Which of 15 crystals that contain niobium has a mean nearest-neighbour distance of 1.9561 Å, within 0.0300 Å? The mean nearest-neighbour distance is calculated with PET-OMat-S in UPET, one candidate at a time. The candidates are listed below together with their known mean atomic masses.

| candidate | mean atomic mass (u) |
|---|---|
| HfTa6NbSi8 (Amm2) | 99 |
| Nb5Ge3 (I4/mcm) | 85 |
| Nb2PN (P6_3/mmc) | 58 |
| NbMnC2 (Amm2) | 43 |
| NbSi4C5 (P3m1) | 27 |
| Nb2Si3C5 (R3m) | 33 |
| TiNbAl2 (R-3m) | 49 |
| HfNb2CN2 (Imm2) | 67 |
| HfNbV2O8 (P2) | 42 |
| TiTaNb2C2 (P3m1) | 73 |
| NbRu (CsCl type) | 97 |
| Nb2VN3 (P-6m2) | 46 |
| HfTiNbN3 (Imm2) | 60 |
| LaNbO4 (P-4m2) | 49 |
| TiNb2CoCu6 (P4mm) | 67 |

Among crystals that contain niobium, a higher mean atomic mass has mostly gone with a larger mean nearest-neighbour distance in earlier results, and the search uses this as a guide. Starting with Nb2VN3, the calculation gives 2.1741 Å. The result lies above the target. The next candidate therefore has a lower mean atomic mass: NbSi4C5, at 27 u, which gives 1.9236 Å. According to a straight line through the last two results, a mean atomic mass of about 29 u should meet the target. The closest of the remaining crystals is Nb2Si3C5, with 33 u, which gives 1.9614 Å. This is the crystal sought, since its result meets the target of 1.9561 Å.